For Ga2In2Te3Se (Fmm2), the aim is to find the biaxial strain in the (001) plane at which the mean nearest-neighbour distance comes to 2.758 Å within 0.002 Å. Calculations with PBE, carried out in VASP, settle the matter. The calculations, however, can be carried out only at the settings -1.2, 0, +1.2 and +2.4 %, and the answer must therefore be sought among these values.

We begin at 0 %, where the calculation gives 2.770 Å. It is known that stretching a crystal usually moves its atoms apart. With the current value too high, this fixes the side on which the search must continue, and the run with -1.2 % returned 2.757 Å. The value is within the tolerance, so the search stops at this point.